We look for the pressure at which NbC (rock salt) has a density of 7.975 g/cm³ (to within 0.007 g/cm³), using PBEsol in Quantum ESPRESSO. Runs can be performed at 0, 1.5, 3 and 4.5 GPa, but not at any intermediate setting.

The first calculation, at 0 GPa, yields 7.923 g/cm³. Because pressure raises the density, a value that is too low points toward 1.5 GPa. That run gives 7.960 g/cm³. Not far enough yet. Continuing to 3 GPa gives 7.996 g/cm³. No available setting meets the tolerance. The neighbours 1.5 GPa and 3 GPa bracket the target of 7.975 g/cm³, and 1.5 GPa comes closest at 7.960 g/cm³. Linear interpolation puts the target near 2.1 GPa.

The runs are gathered in the table that follows, in the order they were performed.

\begin{tabular}{lr}
\hline
pressure (GPa) & density (g/cm³) \\
\hline
0 & 7.923 \\
1.5 & 7.960 \\
3 & 7.996 \\
\hline
\end{tabular}